## Finding the right strain along [001] under uniaxial stress for a target uniaxial stress of Hf2TiNbO8 (P-42m)

We want to find the strain along [001] under uniaxial stress at which Hf2TiNbO8 (P-42m) has a uniaxial stress of 5.89 GPa, to within 0.60 GPa. The calculations use PBE in VASP. Keep in mind that the runs are limited to -1.6, -0.8, +0.8 and +1.6 %.

The first run, at +0.8 %, gives 3.00 GPa. We are too low at the moment. Recall that more stretching needs more tensile stress. Following that, we try +1.6 % next, which gives 5.94 GPa. That meets the target, so we stop after two runs. If we interpolate between the runs, the value hits 5.89 GPa exactly at roughly +1.586 %.